Here's the question. At what biaxial strain in the (001) plane does the minimum direct gap of K3SbO4 (P-43n) reach 2.986 eV, within 0.007 eV? We answer it with BLYP+D3 calculations in SIESTA 5.4.2. The structures weren't relaxed with the same method. That was done beforehand with HSE06. Runs are possible at -4.5, -3, -1.5 and 0 %. That's the full list.

We start at 0 %. That gives 2.849 eV. Too low at the extreme setting. So we can drop that end and look only the other way. -3 % is next. The result is 2.949 eV.

Put a straight line through those two points. The target sits at roughly -4.1 %. We run -4.5 %, the nearest setting, and get 2.989 eV. Close enough to 2.986 eV. We can stop.

To sum up, here are all the runs in the order we made them.

```
strain (%),minimum direct gap (eV)
0,2.849
-3,2.949
-4.5,2.989
```